Matching a target work function within films that contain silicon

The target is a work function of 3.9 eV, within 0.1 eV, among 14 films that contain silicon. We evaluate the candidates singly with PBE in VASP 6.6.1. From earlier calculations, the mean nearest-neighbour distance of each candidate is known:

```
candidate       crystal structure                    film  mean nearest-neighbour distance (Å)
CoNiSi2(100)               Pmn2_1                   9.5 Å                                2.248
TiSi(110)               rock salt                   3.6 Å                                2.462
VSi2(0001)                 P6_422                  10.6 Å                                2.484
CuSi2P3(11-20)               P3m1                   5.6 Å                                2.234
CoNiSi4(11-20)               R-3m                   3.8 Å                                2.299
HfTiSi2(010)               Pmc2_1                  10.3 Å                                2.516
CoNi3Si4(100)                   –  8 Å, Si at the surface                                2.293
NiPdRuSi6(100)               I4mm                   3.9 Å                                2.361
Si5SnC2(010)                   Cm                   8.9 Å                                2.024
HfPdSi(001)                  Pnma                   7.6 Å                                2.572
CoNiSiGe(010)              P2_1/m                   8.1 Å                                2.261
HfSi2(001)                   Cmcm                   5.5 Å                                2.538
TiPdSi2(010)               Pmc2_1                   9.6 Å                                2.439
Pd2SiGe(100)               Pmn2_1                   5.2 Å                                2.436
```

The search draws on earlier results for films that contain silicon, in which the work function is mostly smaller where the mean nearest-neighbour distance is larger.

We begin with TiSi(110), which gives 4.6 eV. Too high. The next candidate, HfPdSi(001), has a larger mean nearest-neighbour distance (2.572 Å) and yields 3.9 eV. This crystal is the one the search looks for, so it ends here.